Out of 11 sheets that contain selenium, the goal is one with an ionisation energy of 4.653 eV, within 0.080 eV. Candidates are calculated one after another with LAK in VASP. Before these calculations, the structures had been relaxed with a different method, rev-vdW-DF2.

Here are the band gaps of the candidates, taken from calculations done before:

```
candidate          form  band gap (eV)
B2SeC          2 layers            0.9
CdPSe3         2 layers            2.1
GeSe           3 layers            1.2
PdSeO3     single layer            1.5
Ge4TeSe3       2 layers            0.8
ZrSe2          4 layers            0.8
Sn2SeS         2 layers            1.1
PtSn3Se8       2 layers            1.3
Ge2SeS         3 layers            1.3
WSe2       single layer            1.8
SnSe           4 layers            1.2
```

Looking at earlier results for sheets that contain selenium, the ones with a larger band gap mostly show a higher ionisation energy, so the band gap serves as a guide in the choice.

The calculation for CdPSe3, the first candidate, gives 6.078 eV. To bring the value down, the next candidate needs a smaller band gap. That is PtSn3Se8, with 1.3 eV, which gives 6.084 eV. The result for PtSn3Se8 moved away from the target. The band gap is a guide here, not the whole story. We are above the target, so I chose Ge4TeSe3, which has a smaller band gap (0.8 eV). The calculation gives 4.199 eV. A straight line through the last two results puts the target at a band gap of about 0.9 eV. Of the remaining candidates, B2SeC comes nearest (0.9 eV), and it gives 3.997 eV. With B2SeC the value went the wrong way, which shows that the band gap is not the only factor. We are below the target, so I chose GeSe, which has a larger band gap (1.2 eV). The calculation gives 4.649 eV. So this crystal is the one, found after five runs.